Which strain along [0001] under uniaxial stress gives Si4SnC5 (P3m1) a mean nearest-neighbour distance of 1.8822 Å, to within 0.0020 Å? PBEsol runs in Quantum ESPRESSO settle this. Runs are possible only at the following settings: -2, -1, 0, +1 and +2 %.

First run: 0 %, giving 1.9020 Å. −2 % is chosen next, because the value is too high and stretching a crystal usually moves its atoms apart. It gives 1.8825 Å. The result is close enough to 1.8822 Å, and the search is complete after two runs.